LiAgSe (P4/nmm): biaxial strain in the (001) plane needed for a given mean nearest-neighbour distance

At which biaxial strain in the (001) plane does LiAgSe (P4/nmm) have a mean nearest-neighbour distance of 2.584 Å? Tolerance 0.001 Å. Runs use PBE+D3(BJ) in SIESTA. The available settings are -2, -1, 0, +1 and +2 %. Nothing in between can be run.

Initial setting 0 %. Got 2.589 Å. Value too high at this point. Stretching a crystal usually moves its atoms apart, so we try -2 % next. The run gives 2.579 Å. From a straight line through the last two results: about -1.0 %. Nearest setting, -1 %, gives 2.585 Å. The result is within the tolerance. The search is finished after three runs.